**Searching crystals that contain silicon for a given minimum direct gap**

Which of 9 crystals that contain silicon has a minimum direct gap of 1.775 eV, within 0.200 eV? To answer this, the candidates are calculated one at a time with PBE0@PBE in GPAW 26.7.0. These calculations start from structures relaxed with PBE. The mean atomic mass is already known for all candidates. It is given in the table below.

\begin{tabular}{lr}
\hline
candidate & mean atomic mass (u) \\
\hline
Na2Si2O5 (P4/mmm) & 20 \\
Si2GeSnO8 (Pmmm) & 31 \\
Si3N4 (I-43d) & 20 \\
SiGe2PbS5 (Cm) & 60 \\
SiGe (wurtzite) & 50 \\
SiGeO4 (Cc) & 27 \\
SiO2 (I-4) & 20 \\
SiGe (C2/m) & 50 \\
LuYSi2O7 (C2) & 39 \\
\hline
\end{tabular}

Earlier results for crystals that contain silicon show that those with a higher mean atomic mass mostly have a smaller minimum direct gap. This guides the choice. Na2Si2O5 is the first candidate. Its minimum direct gap is 5.224 eV. The value is too high. So the search moves to a higher mean atomic mass. The next candidate is SiGe (wurtzite) (50 u), which gives 1.588 eV. The value is close enough to 1.775 eV. This crystal is therefore the answer.